Screening of crystals of space group C222 for a target formation energy

The question addressed is which of 11 crystals of space group C222 has a formation energy of -2.962 eV/atom, within 0.100 eV/atom. The formation energy is calculated one candidate at a time with PBE in VASP.

Known values of the mean atomic mass are available for every candidate, as listed here.

| candidate | mean atomic mass (u) |
|---|---|
| Nb2WGe6 | 89 |
| In3Sb2As | 110 |
| ZrHf2TaO8 | 63 |
| AuSn8Sb | 127 |
| Ti3NbO8 | 30 |
| V2Cl | 46 |
| Zr2WMoSi8 | 57 |
| ZrHfTi2Si8 | 49 |
| Ga2Sb4As4PN | 81 |
| Ta2NbGe6 | 99 |
| HfNb3Si8 | 57 |

For crystals of space group C222, it is known from earlier results that a higher mean atomic mass mostly goes with a higher formation energy. Candidates are chosen with this in mind.

A first calculation was made for HfNb3Si8, giving -0.527 eV/atom.

The last result lies above the target, which points to a crystal with a lower mean atomic mass. Ti3NbO8, at 30 u, produces -2.954 eV/atom.

The target of -2.962 eV/atom is met by this crystal, so the search is ended here.